We search 9 crystals that contain aluminium for a degree of spin polarisation near the Fermi level of 50.24 %, allowing a deviation of 3.00 %. The calculations, one candidate at a time, use PBE+D3(BJ) in VASP.

The table below lists the mean nearest-neighbour distance of every candidate, taken from earlier calculations.

```
candidate  structure  mean nearest-neighbour distance (Å)
VAlAs2I2          Cm                               2.5587
VAlSe2O2       P-6m2                               2.3645
Al2CuSnO6      P-3m1                               1.9093
VAlS4          P-6m2                               2.3722
Al2CuSiO6      P-3m1                               1.8125
VAlSe2S2          Pm                               2.3739
VAlSe4          P2/m                               2.4827
MnAlGaSe4        R3m                               2.4424
TiAl2PbO6      P-3m1                               1.9160
```

Among crystals that contain aluminium, earlier results show that the degree of spin polarisation near the Fermi level is mostly lower when the mean nearest-neighbour distance is larger, which gives us a sensible order in which to test the candidates.

1. We start with VAlS4, whose degree of spin polarisation near the Fermi level comes out as 35.32 %.
2. That falls short of the target, so we move to VAlSe2O2, which has a smaller mean nearest-neighbour distance of 2.3645 Å. The calculation gives 32.46 %.
3. Contrary to the rule of thumb, VAlSe2O2 takes us further from the target. Clearly the mean nearest-neighbour distance does not decide everything, and the search goes on. Because the value is below the target, we look for a smaller mean nearest-neighbour distance and take TiAl2PbO6 (1.9160 Å). Its result is 50.14 %.

This is the crystal we wanted, found after three runs.